Here we look for the biaxial strain in the (10-10) plane at which the volume per atom of Al2PN (P3m1) equals 14.69 Å³, within 0.03 Å³, based on PET-MAD-S 1.6 calculations in UPET 0.3.1. Runs are available only at the following settings: -1.2, 0, +1.2 and +2.4 %.

The first calculation is done at 0 % and comes out at 14.90 Å³. So far the result is too high. It is known that stretching a crystal usually gives it more volume, which points the search toward -1.2 %. That run gives 14.68 Å³. That falls within the tolerance, which completes the search in two runs.